## Finding the biaxial strain in its plane that gives TaNbPdSe6 (single layer) the wanted work function

For TaNbPdSe6 (single layer), I look for the biaxial strain in its plane that brings the work function to 5.496 eV, with a tolerance of 0.006 eV. Each run is an LDA calculation in GPAW. The settings at which I am able to carry out runs are 0, +1.2, +2.4 and +4.8 %.

I start with a run at 0 % and obtain 5.408 eV. Since I began at an extreme setting and the value was too low, every remaining candidate lies on one side of it. I therefore move to +1.2 % and obtain 5.463 eV.

A straight line through the last two runs reaches the target at about +1.9 %. The nearest setting available is +2.4 %, which gives 5.499 eV. This result lies within the tolerance of the target value, so no further run is needed.